One candidate at a time, the longitudinal speed of sound of 12 crystals that contain selenium is calculated with MACE-MPA-0 in MACE 0.3.16 until one comes to 3.733 km/s within 0.070 km/s.

The candidates are listed below with their mean atomic mass, which is already known.

| candidate | structure | mean atomic mass (u) |
|---|---|---|
| Ga2GeSe | I-42d | 73 |
| SiSnSe4 | Fmm2 | 77 |
| Li8SeS3 | Pm-3m | 19 |
| MgZn5TeSe3S2 | Pm | 65 |
| Zn5CdSe4S2 | R3 | 68 |
| NaLi2Ga3Se3S3 | P31m | 48 |
| Zn6TeSe3S2 | P3m1 | 68 |
| Pd3PtSe8 | R-3 | 96 |
| Cd2SeSO8 | Amm2 | 39 |
| CsErSe3S | Aem2 | 95 |
| Mg3B2Se6 | Pnnm | 52 |
| Ge2Sn2Te3Se | Cm | 106 |

Earlier results for crystals that contain selenium show that those with a higher mean atomic mass mostly have a lower longitudinal speed of sound, which guides the choice.

1. Candidate one is Cd2SeSO8: 4.294 km/s.
2. That is too high. The next candidate has a higher mean atomic mass: Mg3B2Se6 (52 u), which gives 4.361 km/s.
3. Against the rule of thumb, Mg3B2Se6 lands further from the target. The mean atomic mass alone does not decide the outcome, and the search goes on. As the value is above the target, Zn5CdSe4S2 is chosen next for its higher mean atomic mass of 68 u. It yields 4.281 km/s.
4. Too high, so the search moves to a higher mean atomic mass and takes SiSnSe4, with 77 u. The result is 2.651 km/s.
5. The straight line through the two latest results meets the target at a mean atomic mass near 71 u. The next candidate, Ga2GeSe (73 u), returns 3.756 km/s.

This crystal is the one sought, and the search ends.